Strain along [1-100] under uniaxial stress needed for a given mean nearest-neighbour distance in ZrPt2Se6 (P-3m1)

This search varies the strain along [1-100] under uniaxial stress for ZrPt2Se6 (P-3m1). The target is a mean nearest-neighbour distance of 2.5759 Å, give or take 0.0002 Å. The calculations use PBE+D3(BJ) in VASP 6.6.1. The runs are limited to -2, -1, 0, +1 and +2 %.

A run at 0 % comes first. It gives 2.5753 Å.

The value so far is too low. We know that stretching a crystal usually moves its atoms apart. This points to +2 % as the next setting. It gives 2.5766 Å.

A linear estimate from the last two runs points to about +0.9 %. We run at +1 %, the closest setting available. The result is 2.5759 Å.

This is within the tolerance of the target, 2.5759 Å. The search ends here, after three runs.